Calculations with PBEsol (VASP) are used to find the biaxial strain in the (001) plane that brings the density of EuB6 (Pm-3m) to 4.93 g/cm³, within 0.01 g/cm³. Calculations are available only at the following settings: 0, +1, +2 and +3 %.

An initial run at +1 % gives 5.02 g/cm³.

The result so far is too high. Given that stretching a crystal usually lowers its density, +2 % is chosen next and yields 4.93 g/cm³.

This agrees with the target within the tolerance. The search ends after two runs.